Locating a wanted volume per atom among crystals of space group R-3c

We look for the crystal among 10 crystals of space group R-3c whose volume per atom is 8.533 Å³, within 0.090 Å³, and calculate the volume per atom of one candidate at a time with MACE-MPA-0+D3(BJ) in MACE.

For every candidate, the mean atomic mass is available beforehand and appears in the table below.

```json
[
  {"candidate": "ScGaO3", "mean atomic mass (u)": 32.5},
  {"candidate": "LuGaO3", "mean atomic mass (u)": 58.5},
  {"candidate": "ScAlO3", "mean atomic mass (u)": 24.0},
  {"candidate": "YGaO3", "mean atomic mass (u)": 41.3},
  {"candidate": "LiNO3", "mean atomic mass (u)": 13.8},
  {"candidate": "Al2O3", "mean atomic mass (u)": 20.4},
  {"candidate": "Sc2O3", "mean atomic mass (u)": 27.6},
  {"candidate": "LiTaO3", "mean atomic mass (u)": 47.2},
  {"candidate": "Rb3AuO2", "mean atomic mass (u)": 80.9},
  {"candidate": "ZnCO3", "mean atomic mass (u)": 25.1}
]
```

Among crystals of space group R-3c, a higher mean atomic mass mostly goes with a larger volume per atom, as earlier results show. The search uses this to pick candidates. For the first candidate, ZnCO3, the calculation gives 9.668 Å³. The value lies above the target, and Al2O3, with a lower mean atomic mass of 20.4 u, comes next. The calculation yields 8.576 Å³. This crystal is the one the search looks for, so the search ends.